Selection of a crystal with a given elastic constant C12 from a set of crystals that contain rhodium

Which of 13 crystals that contain rhodium has an elastic constant C12 of 140 GPa, to within 5 GPa, is determined by calculating one candidate after another with MACE-MPA-0 in MACE.

The candidates are listed below together with their volume per atom, taken from earlier calculations.

```
candidate           volume per atom (Å³)
CeIn3Hg2Rh (P-4m2)                24.118
TiAlRh (P3m1)                     15.141
Sr3Rh2O7 (I4/mmm)                 13.603
Al7Rh3WMo (P312)                  14.686
Ti3AlRh4 (Im-3m)                  14.564
MnRh2Sn (Heusler)                 15.642
Fe5NiRh4 (P4/m)                   13.347
AlAgRhRu (F-43m)                  14.896
Ba3RhSbO7 (I4mm)                  15.800
Al6RhIr5 (P4/mmm)                 13.610
LaInRh2Sb (I4mm)                  22.607
Al2CuRh3 (P4/mmm)                 13.388
Co2PtRh (R-3m)                    13.367
```

Candidates were chosen with reference to earlier results for crystals that contain rhodium, which show that a larger volume per atom mostly goes with a lower elastic constant C12. Starting with Ti3AlRh4, a value of 179 GPa is obtained. With the result above the target, Ba3RhSbO7 is selected next for its larger volume per atom of 15.800 Å³. This yields 68 GPa. The straight line through the latest two results reaches the target near a volume per atom of 14.998 Å³. AlAgRhRu, whose volume per atom of 14.896 Å³ is the closest of the remaining candidates, is calculated next and gives 137 GPa. This is within the tolerance of the target, 140 GPa, and this crystal is therefore identified as the one sought. The search ended after three runs.